Searching among crystals that contain copper for a chosen elastic constant C12

The search covers 9 crystals that contain copper. The target is an elastic constant C12 of 72.1 GPa with a tolerance of 3.0 GPa, and each candidate is calculated singly with SevenNet-0+D3(BJ) in SevenNet.

The starting point is the volume per atom of each candidate, taken from earlier calculations. The table lists them.

| candidate | volume per atom (Å³) |
|---|---|
| AlGaCu2O4 (P-3m1) | 10.5 |
| CuAgCl2 (P-4m2) | 22.1 |
| TaCuO3 (R-3c) | 11.1 |
| ScGaCu2O4 (P-3m1) | 11.9 |
| Cu2S (Pn-3m) | 19.2 |
| Cu2O (Pn-3m) | 12.6 |
| GaInCu2O4 (P-3m1) | 12.5 |
| ZrCuTeO6 (P4_2nm) | 11.9 |
| Cu2Se (Pn-3m) | 23.3 |

For crystals that contain copper, the elastic constant C12 has mostly decreased as the volume per atom increased in earlier results. The choice of the next candidate follows this pattern.

1. ZrCuTeO6 is calculated first. The result is 127.0 GPa.
2. The target lies below this value. The next crystal should have a larger volume per atom, and Cu2S, at 19.2 Å³, is chosen. Its result is 73.3 GPa.

This is the crystal that was looked for. No further candidate needs to be examined.